# Searching over the strain along [11-20] under uniaxial stress for a chosen maximum zone-centre phonon frequency without LO shift of VB2 (P6/mmm)

Here the goal is a maximum zone-centre phonon frequency without LO shift of 938.06 cm⁻¹ for VB2 (P6/mmm), within 1.00 cm⁻¹, and the setting to vary is strain along [11-20] under uniaxial stress. All runs use PBEsol in VASP 6.6.1. The available runs are at -0.75, 0, +0.75 and +1.5 %, and computing at any other setting was not possible.

First try: -0.75 %, which gives 964.16 cm⁻¹. With the first run at the end of the range already too high, the search could only move one way. Running 0 % gave 946.29 cm⁻¹.

That moved the right way but not far enough, so the next run is at +1.5 %, further on. It gives 935.77 cm⁻¹. Between 0 % and +1.5 % the target is crossed, so +0.75 % comes next. That gives 941.62 cm⁻¹. Since +0.75 % and +1.5 % are adjacent settings and their results straddle 938.06 cm⁻¹ without either landing within tolerance, there is nothing more to try. The nearest is +1.5 %, giving 935.77 cm⁻¹. Drawing a straight line between the two gives about +1.21 %.